Work function across films that contain silicon

Target: a work function of 4.55 eV, within 0.04 eV. The candidates are 9 films that contain silicon. We run PBEsol calculations in GPAW 26.7.0, one crystal after another. Earlier calculations cover the mean nearest-neighbour distance of each candidate. The values are collected in this table.

| candidate | crystal structure | film | mean nearest-neighbour distance (Å) |
|---|---|---|---|
| ZrTiSi4(110) | F222 | 6.4 Å | 2.50 |
| Si5Pb(110) | C2/m | 11.6 Å | 2.39 |
| TiNbSi2(010) | Cmmm | 6.7 Å | 2.57 |
| BaSi2(11-20) | P-3m1 | 10.1 Å | 2.72 |
| Si7C(11-20) | P3m1 | 5.4 Å | 2.17 |
| Si3Ge3SnC(010) | Cm | 9.6 Å | 2.17 |
| HfPdSi(010) | Pnma | 7.7 Å | 2.52 |
| TiNiSi2(100) | Pmn2_1 | 3.8 Å | 2.36 |
| W3Si5Ge(010) | Fmm2 | 13.7 Å | 2.54 |

Earlier results for films that contain silicon show a trend. Those with a larger mean nearest-neighbour distance mostly have a smaller work function. We use this to guide the choice.

The first candidate is W3Si5Ge(010). Its work function comes out as 4.45 eV. The value falls short. ZrTiSi4(110) has a smaller mean nearest-neighbour distance, namely 2.50 Å. We calculate it and get 4.04 eV. The result for ZrTiSi4(110) moved away from the target, against the rule of thumb. So the mean nearest-neighbour distance is not all that matters. Since the value is too low, we look for a smaller mean nearest-neighbour distance. TiNiSi2(100) has 2.36 Å. It gives 4.56 eV. This is the crystal the search was after. It took three runs to find it.